# Finding the biaxial strain in the (111) plane that gives GaSb (zinc blende) a set density

The task: find the biaxial strain in the (111) plane that gives GaSb (zinc blende) a density of 5.76 g/cm³, within 0.02 g/cm³. We calculate with CHGNet 0.3.0+D3(BJ) in the chgnet package. Only a fixed set of settings is available: -4.5, -3, -1.5 and 0 %.

The first run, at 0 %, gives 5.62 g/cm³.
Here stretching a crystal usually lowers its density. Our result is too low, so -3 % is the sensible next step. It yields 5.71 g/cm³.
Fit a straight line to the last two points. It predicts the target at about -4.7 %. At -4.5 %, the nearest setting, we obtain 5.79 g/cm³.
The target of 5.76 g/cm³ sits between the results of -4.5 % and -3 %, two adjacent settings. Neither is close enough. So the search stops here. The nearer one is -4.5 %, which gives 5.79 g/cm³. A straight line between them meets the target at about -3.9 %.

The table lists every run above in the order it was made.

\begin{tabular}{lr}
\hline
strain (\%) & density (g/cm³) \\
\hline
0 & 5.62 \\
-3 & 5.71 \\
-4.5 & 5.79 \\
\hline
\end{tabular}